Which of 10 films with (100) faces has a minimum direct gap of 1.77 eV, within 0.06 eV? I calculate the minimum direct gap with PBEsol in VASP 6.6.1, one candidate at a time.

The table gives the mean nearest-neighbour distance of each candidate, taken from earlier calculations.

```
candidate        crystal structure    film  mean nearest-neighbour distance (Å)
Al2Ga3As5(100)               I-4m2   8.0 Å                               2.4368
BaZrS3(100)                   Pnma   7.1 Å                               2.5541
Ag2S(100)                     Cmcm   4.7 Å                               2.3549
MgSiO3(100)                   C2/m  18.5 Å                               1.7090
Sc2TeSe2(100)                I-4m2   8.2 Å                               2.6035
AlGa2P3(100)                    C2  17.3 Å                               2.3454
MgZnO2(100)                 Pmn2_1   8.2 Å                               1.9229
Ga5P4N(100)                   Imm2   5.6 Å                               2.1688
HfSnO4(100)                   Cmmm   6.8 Å                               1.9998
Zn2GeSn2O8(100)               C2/m   5.2 Å                               1.9297
```

The choice follows what earlier results show for films with (100) faces, namely that the minimum direct gap tends to fall as the mean nearest-neighbour distance rises. The search begins with Zn2GeSn2O8(100). Its minimum direct gap is 2.28 eV. Above the target. A crystal with a larger mean nearest-neighbour distance comes next, HfSnO4(100) with 1.9998 Å, giving 1.81 eV. The result lies within the tolerance, so this crystal is the one sought.